At which share of Ge replaced by C does the volume per atom of Ge5Sn3 (P-43m) reach 15.05 Å³, within 0.70 Å³? We answer this with r2SCAN calculations in GPAW. We can run the calculation only at 0, 20, 60, 80 and 100 %.

The first run, at 0 %, gives 27.17 Å³. An extreme setting starts the search, and its result exceeds the target. This leaves candidates on one side only. Among them, 20 % comes next and gives 23.68 Å³. The previous step moves toward the target but stops short of it. A run further on, at 60 %, returns 17.62 Å³. The last two runs, joined by a straight line, point to roughly 77 %. We choose 80 %, the nearest available setting, and find 14.91 Å³. With this value inside the tolerance, the search stops. It takes four runs in all.